**Which of the crystals of space group P-62m has the wanted density**

Goal: among 11 crystals of space group P-62m, find one whose density is 9.669 g/cm³ within 0.300 g/cm³. Calculations use PBEsol in the unnamed code, one crystal at a time.

For all candidates, the mean atomic mass is known in advance:

```
candidate   mean atomic mass (u)
CoRu2                      87.02
HfFeGe                    102.32
YCdPd                     102.58
Ti6Ga2B                    48.61
Ta2RuN3                    84.17
NbVN2                      42.97
Ti5Nb                      55.37
Ca2AsH3O6                  21.17
AlAu5                     168.64
Al2Pd                      53.46
HfNb2Mo3N6                 61.35
```

We use a trend from earlier results for crystals of space group P-62m: where the mean atomic mass is higher, the density is mostly higher.

The search begins with NbVN2. The result is 7.448 g/cm³. This is too low, so we pick a crystal with a higher mean atomic mass: HfNb2Mo3N6, at 61.35 u. It gives 9.785 g/cm³. That matches 9.669 g/cm³. The search ends after two runs.